The question addressed here is at which share of Ti replaced by Pd the lattice parameter a of TiO2 (I4_1/amd) comes to 3.832 Å within 0.003 Å. Calculations with SevenNet-l3i5 in SevenNet provide the answer. Calculations are available only at the settings 0, 5.56, 10 and 25 %.

The opening run is made at 25 % and gives 3.877 Å.

The value from the first run, made at the end of the available range, is too high. The search accordingly moves to the settings that remain on one side, beginning with 10 %, which gives 3.832 Å. With the result inside the tolerance, the search is complete after two runs.